Using PBEsol in the unnamed plane-wave code, runs on SrCa2F6 (P-3m1) are made at several values of biaxial strain in the (0001) plane until the minimum direct gap comes to 7.397 eV, within 0.009 eV. Calculations could be carried out only at the following settings: -3.6, -2.4, -1.2 and 0 %.

The series began at 0 %, with a result of 7.211 eV.
Since the first run already sat at the end of the range and fell short of the target, the only settings left to test are on the opposite side. Setting −2.4 % was taken next and gave 7.351 eV.
A linear estimate from the last two results places the target near −3.2 %. The run at −3.6 %, the closest setting available, gave 7.395 eV.
The target is thus met within the tolerance, and the search concludes.